Which of 8 crystals of four elements has a band gap of 2.24 eV, within 0.10 eV? To find out, the band gap is calculated with LDA (VWN) in FLEUR MaX-R8.1, one candidate at a time. The structures themselves come from an earlier relaxation with PBEsol.

What is known in advance is the mean atomic mass of each candidate, given in the following table.

| candidate | structure | mean atomic mass (u) |
|---|---|---|
| MnCoIrSi | F-43m | 84 |
| Li2TaNbO6 | R3 | 38 |
| ZnCdGe2O6 | R3 | 42 |
| Zn2HgTeSe2 | P3m1 | 103 |
| ZrTiPb2O6 | Pmm2 | 65 |
| SrInCdSb2 | P3m1 | 112 |
| BaCaZr2O6 | Amm2 | 46 |
| SrTaSi2Sn2 | Amm2 | 94 |

Among crystals of four elements, a higher mean atomic mass has mostly gone with a smaller band gap in earlier results, and the search uses this to pick candidates.

1. The search starts with SrInCdSb2, whose band gap turns out to be 0.00 eV.
2. Since the result is too low, the search turns to MnCoIrSi, whose mean atomic mass is lower at 84 u. Its result is 0.00 eV.
3. The result is too low. Aiming higher, we pick a candidate with a lower mean atomic mass, namely BaCaZr2O6 with 46 u, and obtain 3.30 eV.
4. A straight-line estimate from the last two runs calls for a mean atomic mass of around 58 u. Next comes ZrTiPb2O6, the nearest remaining candidate at 65 u, which gives 2.28 eV.

This is the crystal the search was looking for, found after four runs.